# The density of MnFeCoNi (P2/m) as a function of biaxial strain in the (001) plane: locating a target value

Using MEAM in LAMMPS 22 Jul 2025, we search for the biaxial strain in the (001) plane at which the density of MnFeCoNi (P2/m) equals 8.322 g/cm³, give or take 0.010 g/cm³. Calculations are available only at -2.25, -1.5, -0.75 and 0 %, so the answer has to be one of these settings.

The first run, at 0 %, gives 8.250 g/cm³. −0.75 % is the next choice: the value is too low, and stretching a crystal usually lowers its density. It yields 8.325 g/cm³. The result is therefore acceptable and no further runs are needed.